This section describes a search among 13 crystals of space group Imm2 for an estimated Vickers hardness of 8.09 GPa (tolerance 0.20 GPa). Candidates were calculated sequentially with PET-OMat-S in UPET.

The table below gives the mean nearest-neighbour distance of each candidate, taken from earlier calculations.

| candidate | mean nearest-neighbour distance (Å) |
|---|---|
| Al5Ga2InAs2N6 | 2.014 |
| In3As2P | 2.617 |
| Al4InSb5 | 2.711 |
| Si9Sn | 2.383 |
| Al2InSbAs2 | 2.569 |
| AlGa2AsP2 | 2.397 |
| Ga2InAs2P | 2.454 |
| Al2GaP2N | 2.184 |
| AlIn2Sb3 | 2.757 |
| AlIn4Sb4As | 2.774 |
| Al3AsP2 | 2.398 |
| Ga2InP3 | 2.412 |
| Al2GaSb2As | 2.563 |

Earlier results for crystals of space group Imm2 show that those with a larger mean nearest-neighbour distance mostly have a lower estimated Vickers hardness, and this trend was used to guide the choice of candidates.

Starting with Al3AsP2, the calculated estimated Vickers hardness is 6.65 GPa.

This is too low, so a crystal with a smaller mean nearest-neighbour distance was chosen next: Al2GaP2N, with a mean nearest-neighbour distance of 2.184 Å. It gives 8.63 GPa.

Since the result is too high, a candidate with a larger mean nearest-neighbour distance was selected, namely Si9Sn (2.383 Å), which gives 7.99 GPa.

Its value matches the target of 8.09 GPa within the tolerance, so this is the crystal being looked for.